This search looked for a crystal among 13 crystals that contain aluminium with a formation energy of -0.4323 eV/atom, within 0.1000 eV/atom. The formation energy was computed one candidate at a time, with SevenNet-0 in SevenNet.

From earlier calculations, the volume per atom of every candidate was already known. These values are listed below.

| candidate | structure | volume per atom (Å³) |
|---|---|---|
| AlNiCu | P3m1 | 12.51 |
| AlBPN | P3m1 | 11.61 |
| Al2Ru | CdI2 type | 14.46 |
| MgZrAl2O6 | Imm2 | 9.77 |
| SrLuAl4Ge4 | P2/m | 21.97 |
| Al5CoCu3 | P2/m | 15.46 |
| AlGa3O6 | Cm | 10.67 |
| Sr2TaAlO6 | Fm-3m | 12.15 |
| AlIn3As3N | P3m1 | 24.44 |
| ScAl2GaO6 | Pm | 10.78 |
| AlGa4As4N | R3m | 21.38 |
| AlCuTe2 | Pmn2_1 | 28.12 |
| ZrHf2Ti3Al2Ni | Pm | 18.15 |

Earlier results showed a trend for crystals that contain aluminium: those with a larger volume per atom mostly had a higher formation energy. This guided which candidate was tried.

For the first candidate, Sr2TaAlO6, the formation energy was -3.1040 eV/atom. The value was too low. The next candidate therefore had a larger volume per atom: AlIn3As3N, with 24.44 Å³, which gave -0.0689 eV/atom. A straight line through the last two results put the target at a volume per atom of about 22.97 Å³. Of the remaining candidates, SrLuAl4Ge4 came closest, with 21.97 Å³, and it gave -0.3818 eV/atom. This matched the target of -0.4323 eV/atom, and the search was stopped.